We looked for the biaxial strain in the (100) plane at which the strain normal to the plane of RbFeTe2 (C2/c) comes to −2.3 %, give or take 0.2 %. All runs were done with PET-OMat-S in UPET. Runs exist for -1.5, -0.75, +0.75 and +1.5 % and for no other settings.

A first calculation at +0.75 % comes out at −1.1 %. The value so far is too high. Since a crystal that is stretched in a plane usually gets thinner across it, the next setting to try is +1.5 %, which gives −2.4 %. It is within the tolerance, so the search is done after two runs.